Searching crystals with the fluorite structure for a chosen Fermi velocity

To find which of 10 crystals with the fluorite structure reaches a Fermi velocity of 4.800 ×10⁵ m/s, to within 0.200 ×10⁵ m/s, the candidates go through revPBE calculations in FLEUR one at a time. These calculations start from structures that had already been relaxed with PBE.

For each candidate, the table below gives its mean atomic mass, which is known beforehand.

| candidate | mean atomic mass (u) |
|---|---|
| TiSi2 | 34.7 |
| AlMo2 | 73.0 |
| RuMo2 | 97.7 |
| NiSi2 | 38.3 |
| RhMo2 | 98.3 |
| IrO2 | 74.7 |
| NiPt2 | 149.6 |
| CoSi2 | 38.4 |
| MnSi2 | 37.0 |
| LuH2 | 59.0 |

Earlier results for crystals with the fluorite structure show that those with a higher mean atomic mass mostly have a lower Fermi velocity. This guides the choice of the next candidate. For RhMo2, the first candidate, the result is 3.556 ×10⁵ m/s. Since the result is too low, the search turns to IrO2, whose mean atomic mass is lower at 74.7 u. Its result is 4.695 ×10⁵ m/s. That is close enough to the target to end the search, after two runs, with this crystal.